The task: find the biaxial strain in the (001) plane at which the minimum direct gap of NaMgF3 (Pnma) comes to 6.912 eV, within 0.010 eV. The runs use PBEsol+D3(BJ) in VASP. Before these calculations, the crystal structures had been relaxed with another method, r2SCAN. The choice of settings is fixed. Calculations can be done at 0, +0.75, +1.5 and +2.25 %, and at no other values.

At 0 %, the first run gives 6.971 eV. At the end of the range, the first run gave a value that is too high. That leaves settings on one side only. Next is +1.5 %, which gives 6.836 eV. A straight line through the last two runs reaches the target near +0.66 %. The closest available setting is +0.75 %. It gives 6.907 eV. It meets the tolerance. In total the search took three runs.

Below, the same runs are shown as a table, from first to last.

```
strain (%)  minimum direct gap (eV)
0                             6.971
1.5                           6.836
0.75                          6.907
```